The biaxial strain in the (001) plane is sought at which Sn4PbS5 (I4/mmm) has a density of 5.82 g/cm³, to within 0.01 g/cm³. The density is calculated with PBEsol using VASP 6.6.1. Calculations are available only at the following settings: -0.8, 0, +0.8 and +1.6 %.

Run 1 is made at +1.6 % and gives 5.65 g/cm³.

It is known that stretching a crystal usually lowers its density. As the value was too low, the search moved to 0 %, and the result was 5.82 g/cm³.

This meets the target within the tolerance. In total, two runs were needed.